At which biaxial strain in the (001) plane does the in-plane stress of Fe9Pd2Pt (P4/mmm) reach -0.54 GPa, within 0.10 GPa? We answered this with calculations using MACE-MPA-0 in MACE 0.3.16. Calculations are available only at -1, -0.5, +0.5 and +1 %, so the answer is limited to these settings.

Starting at +1 %, we obtain 0.38 GPa.

It is known that more stretching needs more tensile stress. As the value so far is too high, the search turned to +0.5 %, where the result was 0.22 GPa.

The change was in the right direction but too small, and the next run, at -0.5 %, goes further. It gives -0.34 GPa.

By a linear estimate from the last two results the target lies near -0.86 %, so the next run was at -1 %, the closest available, giving -0.85 GPa.

The neighbouring settings -1 % and -0.5 % bracket the target of -0.54 GPa, but both results fall outside the tolerance, and the search stops without a match. The nearest result is -0.34 GPa at -0.5 %. Joining the two results by a straight line gives about -0.70 % for the target.

A complete list of these runs, in the order in which they were made, is given in the table that follows.

| strain (%) | in-plane stress (GPa) |
|---|---|
| 1 | 0.38 |
| 0.5 | 0.22 |
| -0.5 | -0.34 |
| -1 | -0.85 |